Search for the biaxial strain in the (001) plane that gives Ga3Fe (P4_2/mnm) the wanted minimum direct gap

Using SIESTA with RPBE, a series of runs for Ga3Fe (P4_2/mnm) was made to locate the biaxial strain in the (001) plane that gives a minimum direct gap of 0.723 eV to within 0.005 eV. All crystal structures were relaxed beforehand with r2SCAN. Runs are restricted to -1, 0, +1 and +2 %.

A value of 0.682 eV is obtained in the first run, at 0 %. This is below the target, and since a single run does not show which direction to take, a second run follows at +2 %, giving 0.741 eV. From a straight line through the two most recent results, the target should be met at roughly +1.4 %. At +1 %, the nearest available setting, the result is 0.726 eV. This lies within the tolerance, so the search ends here.